# Finding the biaxial strain in the plane normal to [001] that gives Au (hcp) a chosen volume per atom

This section looks for the biaxial strain in the plane normal to [001] at which the volume per atom of Au (hcp) comes to 17.38 Å³ (to within 0.10 Å³). The calculations use PBEsol in the unnamed plane-wave code. The choice of settings is limited to -1.59, -1.24, -0.43, 0 and +4.59 %, and no further values can be calculated.

The first run, at -1.59 %, gives 16.79 Å³. The current value is too low. It is known that stretching a crystal usually gives it more volume, so the appropriate next step is -1.24 %, for which the value is 16.84 Å³. A linear estimate from the last two runs puts the target at roughly +2.54 %. We therefore run at +4.59 %, the closest available setting, and obtain 17.67 Å³. One result at -1.24 % and another at +4.59 % lie on either side of the target, so we take 0 %, which lies between them. The result is 17.03 Å³. No available setting meets the tolerance. The neighbouring settings 0 % and +4.59 % give results on either side of 17.38 Å³, and the closest is +4.59 %, at 17.67 Å³. Interpolating linearly between them, the target would be reached at roughly +2.51 %.